**Finding the pressure that gives Co3RuSi8 (R-3m) a chosen change in volume per atom**

My aim was to find the pressure for which the change in volume per atom of Co3RuSi8 (R-3m) comes to −2.254 % with an accuracy of 0.200 %. I did this with SevenNet-0 in SevenNet. I could only run the calculations at 2, 4, 6 and 8 GPa.

I started at 2 GPa and got −1.219 %. Since I had started at one end of the range and the result was too high, I could only move in one direction. I chose 4 GPa next, and it gave −2.362 %. That is close enough to the target of −2.254 %, and the search ended after two runs.